**Finding the biaxial strain in the (001) plane that gives Li2GePbS4 (I-4) the wanted volume per atom**

The question addressed here is at which biaxial strain in the (001) plane the volume per atom of Li2GePbS4 (I-4) reaches 24.302 Å³, within 0.020 Å³, and calculations with SevenNet at the SevenNet-0 level are used to answer it. Calculations are available only at -3, -2, -1 and 0 %, so the answer has to be drawn from these settings.

The opening run is made at 0 % and returns 24.462 Å³. The result so far was too high, and since stretching a crystal usually gives it more volume, the next run used -2 %, which gave 24.159 Å³. Drawing a straight line through the last two points suggests roughly -1.1 %, so the run is made at the nearest setting, -1 %, which yields 24.309 Å³. Since this meets the target of 24.302 Å³ within the tolerance, the search ended here, having required three runs in all.